Screening films that contain sulfur for a target electron affinity

Among 11 films that contain sulfur, the aim is an electron affinity of 3.8 eV (tolerance 0.1 eV). Candidates are calculated one by one using PBE in GPAW.

The candidates and their mean nearest-neighbour distance, as obtained in earlier calculations, are:

```json
[
  {"candidate": "TiS2(001)", "crystal structure": "Fd-3m", "film": "4.8 Å", "mean nearest-neighbour distance (Å)": 2.30},
  {"candidate": "Ge2TeS(010)", "crystal structure": "Cm", "film": "16.1 Å", "mean nearest-neighbour distance (Å)": 2.53},
  {"candidate": "CsGaS2(001)", "crystal structure": "C2/c", "film": "16.6 Å", "mean nearest-neighbour distance (Å)": 2.63},
  {"candidate": "BaPbSeS(11-20)", "crystal structure": "R3m", "film": "4.5 Å", "mean nearest-neighbour distance (Å)": 2.79},
  {"candidate": "HfTiS4(010)", "crystal structure": "Pc", "film": "6.2 Å", "mean nearest-neighbour distance (Å)": 2.36},
  {"candidate": "BaSeS(010)", "crystal structure": "Cc", "film": "7.4 Å", "mean nearest-neighbour distance (Å)": 2.58},
  {"candidate": "Sn2PbS3(10-10)", "crystal structure": "P-3m1", "film": "7.2 Å", "mean nearest-neighbour distance (Å)": 2.67},
  {"candidate": "TiSnS4(110)", "crystal structure": "Imma", "film": "10.2 Å", "mean nearest-neighbour distance (Å)": 2.40},
  {"candidate": "Li4SiGeS6(010)", "crystal structure": "Cm", "film": "5.9 Å", "mean nearest-neighbour distance (Å)": 2.24},
  {"candidate": "Zr2Ti2SO7(100)", "crystal structure": "–", "film": "8 Å, S at the surface", "mean nearest-neighbour distance (Å)": 1.96},
  {"candidate": "NaLiAl2S4(11-20)", "crystal structure": "P3m1", "film": "3.8 Å", "mean nearest-neighbour distance (Å)": 2.41}
]
```

Prior data on films that contain sulfur link a larger mean nearest-neighbour distance with a smaller electron affinity in most cases. This relation directs the search.

The search begins with NaLiAl2S4(11-20). Its calculated electron affinity is 3.0 eV.

The result falls short of the target. We turn to Li4SiGeS6(010), whose mean nearest-neighbour distance is smaller at 2.24 Å, and obtain 3.4 eV.

To raise the result, the search moves to a smaller mean nearest-neighbour distance with Zr2Ti2SO7(100) (1.96 Å), which gives 4.5 eV.

The search ends without a match. The results so far and the guiding rule place the wanted crystal at a mean nearest-neighbour distance between 1.96 Å and 2.24 Å, yet no untried candidate lies in that interval. The closest result, 3.4 eV, belongs to Li4SiGeS6(010).